For InSe (R3m), I searched for the strain along [1-100] under uniaxial stress that brings the band gap to 0.950 eV ± 0.010 eV. All runs used r2SCAN+D3(BJ) in VASP 6.6.1. Calculations can be carried out at -2, -1, 0, +1 and +2 % and at no other setting.

At 0 %, the first result was 0.822 eV. The value is below the target. To find the direction, I tried +2 %, which gave 0.669 eV. The linear estimate from the two latest runs is −1.7 %. Taking the nearest setting, −2 %, I obtained 0.948 eV. The result lies within the tolerance of the target, so no further runs are needed.